Among 14 crystals that contain tellurium, the one with a maximum zone-centre phonon frequency without LO shift of 323.2 cm⁻¹, within 8.0 cm⁻¹, is sought. Candidates are calculated one after another with PET-OMAD-S, using UPET.

Known values of the mean atomic mass for all candidates are given in the table.

```
candidate    structure  mean atomic mass (u)
Sc2TeS2           Immm                    56
Nb3Cu2TeS6        Amm2                    60
Zn7HgTe2Se6       Amm2                    87
Zn5Te3Se2         C2/m                    87
Mg2ZnCd2Te5        R3m                    98
AgBiTe2           R-3m                   143
NaSbTe2           R-3m                   100
Al2HgTe4           I-4                   109
KNaTe           P4/nmm                    63
Hg4Te3Se           R3m                   158
MgZn5Te6          Pmm2                    93
Zn5Te3Se2          R3m                    87
Hg5TeSe4          Imm2                   145
LuTlTe2           R-3m                   159
```

Earlier results for crystals that contain tellurium show that a higher mean atomic mass mostly goes with a lower maximum zone-centre phonon frequency without LO shift. This tendency guided the choice of candidates.

For the first candidate, Nb3Cu2TeS6, the maximum zone-centre phonon frequency without LO shift comes out as 453.6 cm⁻¹. The result lies above the target, so Al2HgTe4, whose mean atomic mass is higher at 109 u, is calculated next. It yields 330.4 cm⁻¹. Its value lies within the tolerance, and it is thus the crystal sought.